**What biaxial strain in the (0001) plane gives ScInN2 (P3m1) the wanted minimum optical phonon frequency**

Aim of these runs: find the biaxial strain in the (0001) plane at which the minimum optical phonon frequency of ScInN2 (P3m1) comes to 122.3 cm⁻¹ within 0.8 cm⁻¹. Method: r2SCAN, program: the unnamed code. Runs are possible at -3, -2, -1 and 0 % only, so I have to work with those points.

I start at 0 %, which gives 127.1 cm⁻¹.

The first run already sat at an end of the available settings and gave a value that is too high. Only one direction is left to try. I took -1 %, which gives 121.9 cm⁻¹.

Close enough to 122.3 cm⁻¹. I stop the search after two runs.

Interpolating between runs places exactly 122.3 cm⁻¹ near -0.92 %.